At which biaxial strain in the (001) plane does the density of CoNiSi4 (C2/m) reach 5.001 g/cm³, within 0.007 g/cm³? PBEsol calculations in VASP answer this. Calculations are available only at -1.5, -0.75, 0, +0.75 and +1.5 %.

A first calculation at 0 % yields 5.035 g/cm³. The last result is too high. As stretching a crystal usually lowers its density, the next candidate is +0.75 %, whose run gives 4.997 g/cm³. This value is close enough to 5.001 g/cm³, so no further runs are needed. Total: two runs. Interpolation between the runs puts the exact value of 5.001 g/cm³ at about +0.671 %.